The Fermi velocity of TlBi (CsCl type) is to reach 11.77 ×10⁵ m/s, within 0.01 ×10⁵ m/s, by a suitable choice of pressure. Calculations with RPBE in GPAW find it. Before these calculations, the crystal structures were relaxed with PBEsol. The search is restricted to 0, 0.5, 1 and 1.5 GPa, since no other settings can be run.

A first run at 0 GPa yields 11.68 ×10⁵ m/s. Since the first run sat at the end of the range and came out too low, the search can move in one direction only. Step: 0.5 GPa, giving 11.77 ×10⁵ m/s. Close enough to 11.77 ×10⁵ m/s, within the tolerance. Done.